**Finding a crystal with a chosen volume per atom among crystals that contain tellurium**

Among 15 crystals that contain tellurium, one is sought whose volume per atom is 32.7 Å³ within 0.7 Å³. Calculations with r2SCAN in VASP are run on one candidate after another.

The candidates and their known mean atomic mass are as follows.

\begin{tabular}{lrr}
\hline
candidate & structure & mean atomic mass (u) \\
\hline
TiTe & NiAs type & 88 \\
Mg5PbTeSe4S & Cm & 67 \\
CaCu2GeTe4 & I-4 & 94 \\
CaPb2TeO6 & Fm-3m & 68 \\
Zn3Cd3Te4SeS & P1 & 96 \\
Cd4HgTeSe4 & Cm & 109 \\
AlGaIn6Te8 & Amm2 & 113 \\
Mg2TeSe & R3m & 64 \\
MgZn3Te2Se2 & Pm & 79 \\
Zn3TeS2 & I-4m2 & 65 \\
Cd3HgTe4 & P3m1 & 131 \\
Ba2WTeO8 & I-4 & 60 \\
YTlTe2 & I4/mcm & 137 \\
Pb5Te4Se & I4/mmm & 163 \\
HgCdTe2 & R3m & 142 \\
\hline
\end{tabular}

For crystals that contain tellurium, the mean atomic mass and the volume per atom have mostly risen together in earlier results. So we pick candidates with that in mind. First up is Ba2WTeO8, with a volume per atom of 16.9 Å³. That is too low, so next is a crystal with a higher mean atomic mass. This is YTlTe2, at 137 u, and it gives 36.1 Å³. By a linear estimate, the target needs a mean atomic mass of about 123 u. Among the remaining crystals, Cd3HgTe4 is closest at 131 u. Its result is 35.4 Å³. The last result sits above the target. Next comes AlGaIn6Te8, with its lower mean atomic mass of 113 u, and it gives 33.0 Å³. This is the crystal we were looking for, so the search stops here.